## Search among crystals that contain mercury for a target formation energy

Which of 10 crystals that contain mercury has a formation energy of -1.32 eV/atom within 0.04 eV/atom? Candidates are calculated one after the other with PBE in CP2K 2026.2. The mean atomic mass of each candidate is already known and is listed below.

| candidate | structure | mean atomic mass (u) |
|---|---|---|
| HgSnTeS | R3m | 120 |
| HgCdSe2 | P-4m2 | 118 |
| MgHg2S3 | I-4m2 | 87 |
| HgWTeO6 | P-42_1m | 68 |
| CaMg2HgSe4 | R3m | 76 |
| MnAl4HgSe8 | F-43m | 71 |
| CdNi4HgO8 | I-4m2 | 48 |
| CaHfCu7Hg3 | Pm | 105 |
| CdHg3Te2S2 | P4/mmm | 129 |
| NiCu2Hg | P4/mmm | 97 |

For crystals that contain mercury, earlier results indicate that a higher mean atomic mass mostly goes with a higher formation energy. The next candidate is chosen on this basis.

Starting with CaMg2HgSe4, the result is -1.07 eV/atom. The result exceeds the target. The next candidate has a lower mean atomic mass: HgWTeO6 (68 u), which gives -1.32 eV/atom. This crystal is the one sought, and the search ends.